Our question concerns ZnO (zinc blende): for which strain along [001] under uniaxial stress is its transverse strain equal to 0.859 %, within a tolerance of 0.090 %? We answer it by calculation, using Quantum ESPRESSO with PBEsol. In the present case, a calculation can be run at -2, -1, +1 and +2 % only.

The first run, at -1 %, gives 0.443 %. The value so far is too low. We know that a crystal that is stretched in one direction usually shrinks across it, so the next setting to try is -2 %. It gives 0.885 %. The result meets the target of 0.859 % within the tolerance, and no further runs are needed.